# Search over pressure for a set band gap of SiGe2 (Imm2)

Target: a band gap of 0.875 eV for SiGe2 (Imm2), within 0.005 eV. To get there, the pressure is changed and each run is calculated in VASP with G0W0@PBEsol. Structures used here were first relaxed at the PBEsol level. The available settings are 0, 2, 4 and 8 GPa, and no others can be run.

Beginning with 0 GPa, the value comes out at 0.917 eV. First run used the outermost setting, and the value was too high. That leaves settings on one side only. Next: 4 GPa, which gives 0.877 eV. Close enough to 0.875 eV. Stopped after two runs.